The 11 crystals of four elements considered here are calculated one at a time with HISS in the unnamed code, until one gives a mean nearest-neighbour distance of 2.4933 Å within 0.0200 Å. The mean atomic mass of each candidate is already known and is listed below.

<table>
<tr><th>candidate</th><th>mean atomic mass (u)</th></tr>
<tr><td>Ga2Ag2TeSe3 (C2)</td><td>90.0</td></tr>
<tr><td>CdCu2GeTe4 (I-42m)</td><td>102.8</td></tr>
<tr><td>In6SbAs4P (P3m1)</td><td>95.1</td></tr>
<tr><td>BaSrZr2O6 (Imm2)</td><td>50.3</td></tr>
<tr><td>Al2Au2SeS3 (C2)</td><td>77.9</td></tr>
<tr><td>Li3Co4Ni2Ge3 (Imm2)</td><td>49.3</td></tr>
<tr><td>Al2Cu2SeS3 (C2)</td><td>44.5</td></tr>
<tr><td>Al2Ag2SeS3 (C2)</td><td>55.6</td></tr>
<tr><td>Ti2RuMoN2 (Imm2)</td><td>53.5</td></tr>
<tr><td>La4Sn3PbO4 (I4mm)</td><td>98.6</td></tr>
<tr><td>ZnAg2SnS4 (I-4)</td><td>66.0</td></tr>
</table>

Among crystals of four elements, a higher mean atomic mass has mostly gone with a larger mean nearest-neighbour distance in earlier results, and the choice is guided by this.

The first calculation, for Al2Ag2SeS3, yields 2.3458 Å. The result falls short of the target. The next candidate is therefore Al2Au2SeS3, whose mean atomic mass is higher at 77.9 u, and it yields 2.3084 Å. The value for Al2Au2SeS3 departs from the target rather than approaching it, so the mean atomic mass is only a partial guide. With the result below the target, CdCu2GeTe4 follows, having a mean atomic mass of 102.8 u, which is higher. Its result is 2.6201 Å. From the last two results, a linear estimate suggests a mean atomic mass of about 92.7 u. The remaining candidate nearest to this is In6SbAs4P (95.1 u), giving 2.6218 Å. Against expectation, the result for In6SbAs4P is further off, and the mean atomic mass alone cannot be relied upon. With the result above the target, Ga2Ag2TeSe3 follows, having a mean atomic mass of 90.0 u, which is lower. Its result is 2.4960 Å. With the target of 2.4933 Å met within the tolerance, the search ends here, after five runs, with this crystal.